Screening crystals of space group Pmmn by formation energy

This search looked for a formation energy of −1.3064 eV/atom, within 0.0500 eV/atom, among 8 crystals of space group Pmmn. The formation energy was computed candidate by candidate with PBE in VASP 6.6.1.

Known values of the mean atomic mass for the candidates were as follows.

| candidate | mean atomic mass (u) |
|---|---|
| Ho3Ga6Co2 | 94 |
| SrFe2Ge2 | 69 |
| InSb | 118 |
| Ta3Ga6Co2 | 98 |
| ZrHf2Ga6Co2 | 89 |
| RbNa2BO3 | 27 |
| ZrVN2 | 43 |
| Hf2SiC | 99 |

The choice of candidates followed a trend seen in earlier results for crystals of space group Pmmn: where the mean atomic mass was higher, the formation energy was mostly higher as well.

1. The search began with RbNa2BO3, which gave −1.9661 eV/atom.
2. Too low. A higher mean atomic mass was sought, and ZrVN2, at 43 u, gave −1.2997 eV/atom.

The match was found here, after two runs.